The task is to pick, from 8 films with (11-20) faces, a crystal with a surface energy of 0.14 J/m² within 0.03 J/m². We calculate the surface energy with PBE in VASP, one candidate at a time. Earlier calculations give the mean nearest-neighbour distance for every candidate, as listed in the following table.

\begin{tabular}{lrrr}
\hline
candidate & crystal structure & film & mean nearest-neighbour distance (Å) \\
\hline
La2Se2S(11-20) & P-6m2 & 7.0 Å & 2.81 \\
GaAlSb2(11-20) & P3m1 & 11.0 Å & 2.67 \\
ScInO3(11-20) & R3c & 10.9 Å & 2.07 \\
Y2SeO2(11-20) & P-3m1 & 3.8 Å & 2.26 \\
SnPbTeSe(11-20) & R3m & 8.9 Å & 2.87 \\
NaCaLaI6(11-20) & P312 & 7.9 Å & 3.06 \\
ZnO(11-20) & wurtzite & 4.9 Å & 1.92 \\
GaInAs2(11-20) & P3m1 & 8.4 Å & 2.52 \\
\hline
\end{tabular}

The choice is guided by a trend seen in earlier results for films with (11-20) faces: a larger mean nearest-neighbour distance mostly comes with a lower surface energy.

The search opens with La2Se2S(11-20), whose surface energy is 0.50 J/m². Being above the target, this points to a larger mean nearest-neighbour distance, so we try NaCaLaI6(11-20) at 3.06 Å. It yields 0.14 J/m². That settles the search: this crystal is the one that was looked for.